**Searching crystals that contain nitrogen for a target minimum direct gap**

12 crystals that contain nitrogen are candidates. Target minimum direct gap: 0.718 eV, within 0.100 eV. Each is calculated in turn with PBEsol+D3(BJ) in SIESTA 5.4.2. Each candidate already has a calculated volume per atom, listed below.

```
candidate     structure  volume per atom (Å³)
Ca2IN              R-3m                 21.23
GaN         zinc blende                 11.31
P3N5               Imm2                  9.07
H6CNF               R3m                  8.01
AlN            wurtzite                 10.35
Al4GaAs3N2        I-4m2                 17.03
Ga2InN3            Imm2                 12.59
Ca2ZnN2          I4/mmm                 15.08
GaN            wurtzite                 11.32
MgSiN2             P3m1                 10.76
AlIn2N3          Cmc2_1                 13.53
AlN         zinc blende                 10.36
```

In earlier results for crystals that contain nitrogen, the minimum direct gap is mostly smaller when the volume per atom is larger. This is used to pick candidates. Beginning with P3N5, the result is 2.872 eV. The result is too high, so AlIn2N3 follows, its volume per atom larger at 13.53 Å³. Result 0.674 eV. This is the crystal sought, found after two runs.